**Target density for Au2PbP2 (Cmcm): a search over biaxial strain in the (010) plane**

The aim is to find the biaxial strain in the (010) plane at which Au2PbP2 (Cmcm) has a density of 9.938 g/cm³, to within 0.020 g/cm³. I use PBE in the unnamed code. The settings I can compute are limited to -1.5, -0.75, 0, +0.75 and +1.5 %.

Run one, at 0 %: 10.161 g/cm³. My current result is too high, and stretching a crystal usually lowers its density. I therefore chose +0.75 % and obtained 10.047 g/cm³. A straight line through the last two runs reaches the target at about +1.47 %. The nearest available setting is +1.5 %, which gives 9.935 g/cm³. The value is close enough to 9.938 g/cm³, so I end the search after three runs.